We look for a crystal with a maximum atomic spin moment of 0.9 μB, within 0.1 μB. There are 13 crystals that contain lead to choose from. Each candidate is calculated on its own, with PBE in CP2K 2026.2. We did not relax the structures with the same method. The relaxation was done before, with PBEsol.

Here is the density of states near the Fermi level for each candidate, taken from earlier calculations.

\begin{tabular}{lrr}
\hline
candidate & structure & DOS within 0.2 eV of the Fermi level (states/eV per atom) \\
\hline
Fe2SnPbO6 & Fm-3m & 0.38 \\
InRePb2O6 & Fm-3m & 0.33 \\
SrRu2PbO6 & Fm-3m & 1.07 \\
MgFePb2O4 & Pmmm & 0.24 \\
MoPbSeO3 & Amm2 & 0.24 \\
ZrRuPb2O6 & P4/mmm & 0.31 \\
TaFePb2O6 & P4/mmm & 0.24 \\
RuSnPb2O6 & P4/mmm & 0.33 \\
HfRuPb2O6 & I4/m & 0.29 \\
RuPbSO3 & Amm2 & 0.59 \\
CaRu2PbO6 & I-42m & 1.00 \\
LaTiPb4 & P6/mmm & 1.34 \\
SrMn2PbO6 & Fm-3m & 0.19 \\
\hline
\end{tabular}

Earlier results for crystals that contain lead show a pattern. Those with a higher density of states near the Fermi level mostly have a smaller maximum atomic spin moment. This guides our choice.

First we calculate HfRuPb2O6. Its maximum atomic spin moment is 1.4 μB. The value is above the target. So the next crystal should have a higher density of states near the Fermi level. Fe2SnPbO6 has 0.38 states/eV per atom, and it gives 2.9 μB. With Fe2SnPbO6, we are further from the target than before. The rule of thumb is not exact, and the density of states near the Fermi level is not the whole story. We continue. Since the value is too high, we try CaRu2PbO6. Its density of states near the Fermi level of 1.00 states/eV per atom is higher. The result is 0.0 μB. This falls short. We try RuPbSO3, with a lower density of states near the Fermi level of 0.59 states/eV per atom. It gives 1.0 μB. So this crystal is the one we wanted. We stop.